## Finding a crystal with a chosen shear modulus among crystals that contain boron

Which of 12 crystals that contain boron has a shear modulus of 192.79 GPa, within 7.00 GPa? To find out, the shear modulus was calculated for one candidate after another with PET-OMAD-S in UPET 0.3.1. For each of the candidates, the formation energy is known from previous calculations. These values are given below.

| candidate | formation energy (eV/atom) |
|---|---|
| Al3BAs2P2 (P3m1) | -0.27 |
| ZrTa2B6 (R-3m) | -0.86 |
| CuBTe2 (I-42d) | 0.16 |
| GaB2SbAs2 (P3m1) | 0.15 |
| Sc3ZrB2C4 (Amm2) | -0.66 |
| Hf2TiB6 (R-3m) | -1.05 |
| B5P3N2 (R3m) | -0.34 |
| B3P2N (Imm2) | -0.44 |
| B2PN (P3m1) | -0.35 |
| GaB2P3 (P3m1) | -0.22 |
| ZrTi2B6 (R-3m) | -1.08 |
| GaCu2BS4 (I-4) | -0.51 |

In earlier results for crystals that contain boron, the formation energy and the shear modulus mostly move in opposite directions, with a higher formation energy going with a lower shear modulus, and this guided the choice. The search started with GaB2P3, giving a shear modulus of 62.47 GPa. The result falls short of the target, so ZrTa2B6 was chosen for its lower formation energy (-0.86 eV/atom). It gives 195.75 GPa. As this falls within the tolerance, this crystal is the one sought, and no further crystals were examined.